Among 11 crystals of 5 elements, one with a band gap of 0.46 eV is wanted. Results within 0.10 eV count as a match. The band gap comes from PBEsol calculations in VASP 6.6.1, done for one candidate after another. The next table shows one value per candidate. It is the formation energy, taken from earlier calculations.

| candidate | formation energy (eV/atom) |
|---|---|
| Al2GaInAsP3 (Pm) | -0.39 |
| Li3Mg2AgC4O12 (P1) | -1.85 |
| SrCaHfTiO6 (F-43m) | -3.32 |
| Ba2SrCaNb2O9 (P-3m1) | -2.97 |
| CsRbTi4P2C2 (I4mm) | -0.42 |
| BaAlGaH2O3 (P-62c) | -1.80 |
| Zr2HfTaNb4W4 (Pmm2) | -0.01 |
| Cd2Sn2TeSe2S (Pmm2) | -0.39 |
| TiRuMo2CN (Pmm2) | -0.41 |
| YSc3In2P2N4 (C2/m) | -0.95 |
| Sc2AlGa3P5N (P31m) | -0.48 |

Among crystals of 5 elements, a higher formation energy mostly goes with a smaller band gap. This is known from earlier results. It helps us choose the next candidate. For the first run, I chose YSc3In2P2N4. Its calculated band gap is 0.00 eV. This result is too low. So the next candidate should have a lower formation energy. I chose Li3Mg2AgC4O12, with a formation energy of -1.85 eV/atom. It gives 2.96 eV. This result is too high. So the next candidate should have a higher formation energy. I chose BaAlGaH2O3, with a formation energy of -1.80 eV/atom. It gives 2.71 eV. After three runs, no matching crystal was found. The search rule and the earlier results set the expected formation energy between -1.80 eV/atom and -0.95 eV/atom. However, no untried candidate has a formation energy in this interval. The nearest result belongs to YSc3In2P2N4, with a value of 0.00 eV.